Which of 14 crystals that contain strontium has a Debye temperature of 688.91 K, within 20.00 K? The Debye temperature is calculated with PET-MAD-S 1.6 in UPET, one candidate at a time.

The table lists the volume per atom of every candidate, as known from earlier calculations.

\begin{tabular}{lrr}
\hline
candidate & structure & volume per atom (Å³) \\
\hline
SrSnSe2 & Fd-3m & 29.4 \\
SrMgSi & P-6m2 & 27.9 \\
SrAu2SiS4 & I222 & 23.7 \\
SrSeO3 & P2\_1/m & 15.3 \\
Sr2HfSe4 & I4/mmm & 29.3 \\
SrSi2 & Pnma & 25.8 \\
Sr3V2O8 & R-3m & 14.0 \\
Sr2VAlO6 & P4/mmm & 11.0 \\
Sr2ZnH6 & I4/mmm & 11.8 \\
BaSrF4 & Pmn2\_1 & 16.4 \\
SrTl2PbI6 & C2/m & 43.0 \\
SrGeO3 & cubic perovskite & 11.0 \\
BaSrBi & I4/mmm & 41.4 \\
Sr3CdF8 & C2/m & 15.3 \\
\hline
\end{tabular}

In earlier results for crystals that contain strontium, volumes per atom and Debye temperatures mostly move in opposite directions, a larger volume per atom going with a lower Debye temperature. This guides the choice. For SrAu2SiS4, tried first, the Debye temperature comes out at 159.64 K. The result is too low. SrGeO3, with the smaller volume per atom of 11.0 Å³, follows and gives 695.34 K. This matches 688.91 K within the tolerance, so this crystal is the one looked for.